### Selecting among crystals of space group I4mm by density

To find which of 10 crystals of space group I4mm reaches a density of 8.74 g/cm³ within 0.20 g/cm³, the candidates are calculated one after another with VASP 6.6.1 at the PBEsol level.

For all candidates the mean atomic mass is available in advance, as the following table shows.

```
candidate,mean atomic mass (u)
KNa2CuO2,30
Zn4PbSe2S3,72
In2Ni3Ag,86
SrPd2BiAs,117
Hf2Ti2NbN5,62
Zr3HfSi4S4,58
SmMn2AlAs,72
K4Mg4Sb3As,58
TiWO5,45
K2SnI4BrCl,91
```

Earlier results for crystals of space group I4mm show that those with a higher mean atomic mass mostly have a higher density, and this trend guided the choice of candidates. The first candidate is K2SnI4BrCl, whose density comes out as 4.03 g/cm³. As the result falls short of the target, the search turns to a crystal with a higher mean atomic mass, namely SrPd2BiAs (117 u), and obtains 8.66 g/cm³. The crystal thus satisfies the requirement, and the search concluded after two runs.